Here we search for the strain along [001] under uniaxial stress that gives ScTaPb2O6 (Pmm2) a uniaxial stress of -1.4 GPa, within 0.1 GPa, using PBE in VASP 6.6.1. Keep in mind that runs can be done at -2, -1, +1 and +2 % and nowhere in between.

At +1 %, the first result is 0.4 GPa.

The value is too high. Since more stretching needs more tensile stress, the next setting to try is -2 %, which gives -1.4 GPa.

That is close enough to the target of -1.4 GPa, and we are done after two runs.